The goal is a density of 4.101 g/cm³, within 0.200 g/cm³, among 16 crystals that contain tellurium. We calculate candidates one by one with PBE in the unnamed plane-wave code. Below, each candidate comes with its known mean atomic mass.

\begin{tabular}{lr}
\hline
candidate & mean atomic mass (u) \\
\hline
BeTe (I4/mmm) & 68.31 \\
BiTe (P6\_3/mmc) & 168.29 \\
BeTe2 (CdI2 type) & 88.07 \\
Bi2Te3 (R-3m) & 160.15 \\
BeTeS4 (P4/mmm) & 44.14 \\
In2Te2O (Cmc2\_1) & 100.17 \\
TeO5 (P6/mmm) & 34.60 \\
P2Te (P-6m2) & 63.18 \\
Mg3Te2O (P4mm) & 57.35 \\
Si3Bi2Te3 (P-3m1) & 110.63 \\
SrTe (CsCl type) & 107.61 \\
Mg3TeSe2 (P6/mmm) & 59.74 \\
SiTeS (P4mm) & 62.58 \\
SbTe2O3 (P6/mmm) & 70.83 \\
Cd3TeO2 (Pn-3m) & 82.80 \\
ZnBe3Te4 (I4/mmm) & 75.35 \\
\hline
\end{tabular}

We choose candidates using a trend from earlier results for crystals that contain tellurium: where the mean atomic mass is higher, the density is mostly higher.

First comes BeTeS4, with a result of 3.099 g/cm³. Too low, so we pick BeTe, with a higher mean atomic mass of 68.31 u, and get 5.902 g/cm³. A straight line through the last two results puts the target at a mean atomic mass of about 52.78 u. Of the crystals left, Mg3Te2O comes nearest, with 57.35 u. It gives 4.047 g/cm³. This is the crystal we look for, and no further candidates are needed.